At which biaxial strain in the (001) plane does the minimum direct gap of ZrTiPb2O6 (P4mm) reach 3.93 eV, within 0.01 eV? We answer this with HSE06 calculations in VASP. All crystal structures had been relaxed with PBE before these calculations. The search is limited to -3, -2, -1 and 0 %. Runs at other settings are not possible.

First run: 0 %, giving 3.96 eV. After a first run at the end of the range that came out too high, only one direction is left. -2 % gives 3.90 eV.

The linear estimate is about -1.0 %. We use -1 %, the nearest setting, and obtain 3.93 eV. The result meets the tolerance. We stop here.